Here I determine the pressure at which LaRh3 (R-3m) reaches a lattice parameter c of 25.787 Å, within 0.030 Å, by calculation with PBEsol in VASP. For the calculations, I am limited to 0, 3, 6, 9 and 12 GPa.

My first calculation is at 0 GPa, and the result is 26.306 Å. So far the value is too high. From physics, pressure usually shortens the lattice parameters. I therefore continue with 3 GPa, and the result is 26.154 Å. The straight line through the last two runs crosses the target at about 10.2 GPa. I therefore calculate at 9 GPa, the nearest setting, which yields 25.889 Å. From the last two points, a straight line gives roughly 11.3 GPa. The closest setting I can use is 12 GPa, and it gives 25.772 Å. That is close enough to the target of 25.787 Å, and I stop.